Selecting from films with (100) faces by work function

Which of 11 films with (100) faces has a work function of 4.556 eV, within 0.080 eV? The search answers this by calculating one candidate at a time with LDA in SIESTA 5.4.2.

The table shows the mean nearest-neighbour distance for each candidate. These values were obtained in earlier calculations.

```
candidate       crystal structure                     film  mean nearest-neighbour distance (Å)
Ni3SiGe2(100)                   –   8 Å, Si at the surface                                 2.30
BaNiAgP2(100)               I-4m2                    4.1 Å                                 2.40
Li5Al9In6(100)                  –  10 Å, In at the surface                                 2.81
Ni2Cu5(100)                  C2/m                    8.2 Å                                 2.41
OsSb2(100)                   Pnnm                    6.0 Å                                 2.55
TiMo(100)                    Cmmm                    7.9 Å                                 2.55
InSb(100)                   I-4m2                   17.4 Å                                 2.96
Ca4SbPO(100)                 I4mm                    6.8 Å                                 2.49
TiWO4(100)                P-42_1m                    9.6 Å                                 1.88
TiGaSb(100)                  Fdd2                    3.9 Å                                 2.59
RuO2(100)                       –    9 Å, O at the surface                                 1.91
```

Among films with (100) faces, a larger mean nearest-neighbour distance mostly goes with a smaller work function. The search uses this to pick candidates.

Candidate 1 is InSb(100), with a work function of 4.343 eV. The result is too low. So the search turns to a smaller mean nearest-neighbour distance. The choice is Li5Al9In6(100), at 2.81 Å. Its result is 4.114 eV. The result for Li5Al9In6(100) departs from the expected trend. The mean nearest-neighbour distance does not account for everything. Further candidates follow. Since the result is too low, we look for a smaller mean nearest-neighbour distance. TiGaSb(100) has 2.59 Å. Its result is 4.530 eV. This value is close enough to the target. No further crystal is checked.